Searching among crystals that contain germanium for a wanted minimum direct gap

In this part I wanted to find out which of 10 crystals that contain germanium has a minimum direct gap of 3.708 eV, within 0.200 eV. I calculated the minimum direct gap for one candidate at a time with r2SCAN in GPAW 26.7.0.

Earlier calculations give the volume per atom for every candidate. I list them below.

| candidate | structure | volume per atom (Å³) |
|---|---|---|
| Sr2ZrGeO6 | Fm-3m | 12.4 |
| SiGe4Sn | P2_1 | 24.0 |
| Si3Ge2Sn | Imm2 | 23.2 |
| SrGeTeS6 | P312 | 24.9 |
| Si7Ge | Pm | 20.5 |
| Zn2SiGeSb4 | Pc | 27.8 |
| CaGe6N8 | Imm2 | 13.6 |
| Si2GeN4 | P2_1/m | 11.1 |
| CsGeI3 | Pnma | 42.2 |
| Si5Ge | P-3m1 | 20.6 |

My choice was guided by a trend in earlier results for crystals that contain germanium: those with a larger volume per atom mostly have a smaller minimum direct gap.

For Sr2ZrGeO6, the first candidate, I got a minimum direct gap of 4.884 eV. Because the result was too high, I looked for a larger volume per atom and chose Si7Ge at 20.5 Å³. I got 0.602 eV. A straight line through the last two results puts the target at a volume per atom of about 14.6 Å³. Of the candidates left, CaGe6N8 (13.6 Å³) comes nearest, and it gave 3.670 eV. I took this crystal as the answer, having made three runs.